### Reaching a target work function in ScAg2 (I4/mmm) by adjusting the thickness of a film with (110) faces

The target is a work function of 4.005 eV for ScAg2 (I4/mmm), with a tolerance of 0.010 eV. Runs with PBE in VASP 6.6.1 are made at different values of the thickness of a film with (110) faces until it is met. No settings other than 5, 7.6, 10.1 and 12.6 Å can be run.

A first run at 7.6 Å gives 3.976 eV.
This value is too low. One run does not show which way to move, so a second run is made at 5 Å. It gives 3.795 eV.
The direction of the last step was wrong. The search turns to 10.1 Å, which yields 4.007 eV.
The target of 4.005 eV is thus met within the tolerance. The search ends after three runs.